Selecting from films with (100) faces by their electron affinity

Here we search among 9 films with (100) faces for one with an electron affinity of 4.63 eV, within 0.05 eV. Each candidate is calculated in turn with HSE06@PBE in GPAW 26.7.0. The geometries were not relaxed in this step, but earlier with PBE. The table below gives the band gap for each candidate, as obtained in earlier calculations.

| candidate | crystal structure | film | band gap (eV) |
|---|---|---|---|
| CsLiBr2(100) | P4/nmm | 10.5 Å | 5.36 |
| Zn3SO2(100) | Imm2 | 3.5 Å | 4.07 |
| Ta2O5(100) | Cmmm | 5.8 Å | 4.14 |
| BiSbSe3(100) | Pnma | 17.4 Å | 1.43 |
| AlIn2As3(100) | I-4m2 | 4.3 Å | 2.19 |
| Al2Ga3As5(100) | Imm2 | 6.1 Å | 0.92 |
| GaPSe4(100) | I-4 | 12.0 Å | 2.21 |
| GaInTeSe(100) | C2 | 4.2 Å | 1.93 |
| ZrO2(100) | Pca2_1 | 13.3 Å | 5.50 |

Previous results for films with (100) faces point to a simple trend, in which those with a larger band gap mostly have a smaller electron affinity. The choice of candidates follows this trend.

GaPSe4(100) goes first, with an electron affinity of 4.24 eV.

Too low, so we move to a smaller band gap and try BiSbSe3(100) (1.43 eV). Its result is 4.23 eV.

The rule of thumb fails for BiSbSe3(100), whose result lies further from the target. So the band gap is not all that counts. We continue. To bring the result up, we choose Al2Ga3As5(100), whose band gap is smaller at 0.92 eV. The calculation gives 4.63 eV.

The value agrees with the target within the tolerance, and the search is complete after three runs.